## Reaching a set band gap in MgS (rock salt) by varying the share of S replaced by Se

Goal: find the share of S replaced by Se at which MgS (rock salt) has a band gap of 1.854 eV (±0.050 eV). All runs used PBE in Quantum ESPRESSO 7.5. Runs are only available at 0, 50, 75 and 100 %.

I started at 0 % and got 2.757 eV.

The value from the first run, at the edge of the available settings, is too high. That leaves one direction only, and 75 % gives 1.885 eV.

That is within the tolerance, so the search stops here.